Calculations with MACE-MPA-0 in MACE were performed for one candidate at a time, in order to identify among 12 crystals of three elements one whose density is 7.36 g/cm³, within 0.20 g/cm³. Known values of mean atomic mass for the candidates are given in the table.

| candidate | mean atomic mass (u) |
|---|---|
| Fe3Ni3Sn2 (P-6m2) | 72.63 |
| Co3Bi2Te2 (C2/m) | 121.42 |
| KNaO (half-Heusler) | 26.03 |
| CaPd2As2 (I4/mmm) | 80.55 |
| CaRuO3 (cubic perovskite) | 37.83 |
| Nb2Co3Ru3 (P-4m2) | 83.23 |
| Ga3SbAs2 (P3m1) | 80.13 |
| SiGe6Sn (Pm) | 72.82 |
| TaSiGe (P4mm) | 93.89 |
| Mg6AgAu (P4/mmm) | 56.33 |
| ZnSiO3 (Imm2) | 28.29 |
| LuMn2Si2 (I4/mmm) | 68.20 |

For crystals of three elements, earlier results indicate that the density is mostly higher where the mean atomic mass is higher. This was taken into account when the candidates were chosen.

The first candidate is CaRuO3, whose density was calculated as 5.15 g/cm³. This result is too low, so a candidate with a higher mean atomic mass was taken next: LuMn2Si2, with a mean atomic mass of 68.20 u. It gave 7.45 g/cm³. This crystal is thus the one that was looked for, and no further candidates were calculated.